This search looks for the pressure at which the volume per atom of In2CdSe4 (I-42m) equals 27.379 Å³, with a tolerance of 0.200 Å³. The calculations are done with PBE in VASP 6.6.1. Calculations are available only at 0, 1.5, 3 and 4.5 GPa.

A first calculation at 0 GPa yields 30.134 Å³.

It is established that pressure lowers the volume per atom. With the value so far too high, the search continues at 3 GPa. The result is 27.500 Å³. The target was 27.379 Å³. This result is within the tolerance, so no further run is needed.